### Locating a required minimum direct gap among crystals that contain tellurium

Calculations with PBE in GPAW 26.7.0 are used to find which of 8 crystals that contain tellurium has a minimum direct gap of 0.35 eV to within 0.03 eV, treating one candidate at a time. Structural relaxation had been performed separately, with r2SCAN+D3(BJ), before the values reported here were computed.

The table below gives the known mean atomic mass of every candidate.

| candidate | mean atomic mass (u) |
|---|---|
| Ga8Te4Se3S (P3m1) | 83.57 |
| ZrGeTe4 (Cmc2_1) | 112.38 |
| Al8Te4Se3S (P3m1) | 62.20 |
| Ga2In6Te3Se5 (Pm) | 100.38 |
| BiSbTe2Se (P2_1/m) | 132.98 |
| In4TeSe2S (Cm) | 97.11 |
| Mo4Te3SeS4 (Pm) | 81.15 |
| Bi2TeSe2 (R-3m) | 140.70 |

Earlier results for crystals that contain tellurium show that those with a higher mean atomic mass mostly have a smaller minimum direct gap. This guides the choice of candidates.

The first calculation concerns Al8Te4Se3S. Its minimum direct gap comes out at 1.11 eV. Since the value exceeds the target, the next candidate should have a higher mean atomic mass. The calculation for ZrGeTe4, whose mean atomic mass is 112.38 u, gives 0.33 eV. This lies within the tolerance, and the crystal is accordingly the one being looked for.